## Search over share of Te replaced by Se for a chosen formation energy of MgCdTe2 (I-42d)

Question: at which share of Te replaced by Se does the formation energy of MgCdTe2 (I-42d) reach -0.740 eV/atom, within 0.010 eV/atom? I answer it with PBE+D3 calculations in CP2K. My calculations are restricted to 0, 25, 50 and 100 %, so the answer has to come from those runs.

The first setting I try is 100 %. Result: -0.923 eV/atom.

Result of the first run too low, and that run used the extreme setting at its end of the range. So I can only move one way. 25 % gives -0.735 eV/atom.

That is within the tolerance, so I stop here after two runs.